Which thickness of a film with (100) faces gives VWN2 (Imm2) a mean nearest-neighbour distance of 2.0537 Å? We accept any result within 0.0020 Å. To find out, we run PET-OMAD-S calculations in UPET 0.3.1. Only the following settings can be chosen for a run: 5.6, 7, 8.4 and 9.8 Å.

Our starting point is 8.4 Å. There the calculation gives 2.0406 Å. We are too low. A single run cannot show the right direction. The second run, at 5.6 Å, gives 2.0068 Å. The result moved in the wrong direction. The next run is on the other side, at 9.8 Å. It gives 2.0539 Å. This is within the tolerance. So the search stops here.